The task is to find the biaxial strain in the (001) plane at which TiFe2Sn (Heusler) has a volume per atom of 14.169 Å³, within 0.020 Å³. Each trial is an LAK calculation in VASP. The calculations can be carried out only at the following settings: -1, -0.5, 0, +0.5 and +1 %.

A first calculation at +0.5 % yields 14.073 Å³. As the current value is too low and stretching a crystal usually gives it more volume, the search moves to +1 %. This gives 14.176 Å³. This is within the tolerance, so the search stops here. Interpolated between the runs, the setting for exactly 14.169 Å³ comes out at about +0.966 %.